Al3Ga5Sb4As4 (Cm): finding the strain along [100] under uniaxial stress that gives a chosen mean nearest-neighbour distance

Which strain along [100] under uniaxial stress brings the mean nearest-neighbour distance of Al3Ga5Sb4As4 (Cm) to 2.500 Å, within 0.001 Å? Calculations with LDA, carried out in GPAW, settle this. Only the settings -1, 0, +1 and +2 % can be computed.

The first run, at 0 %, gives 2.495 Å.
The value so far is too low. It is known that stretching a crystal usually moves its atoms apart. The next setting is therefore +2 %, on the side this points to. It gives 2.505 Å.
A straight line through the last two runs reaches the target at about +1.0 %. The nearest available setting is +1 %, and it gives 2.500 Å.
This value is close enough to the target of 2.500 Å. No further run is needed.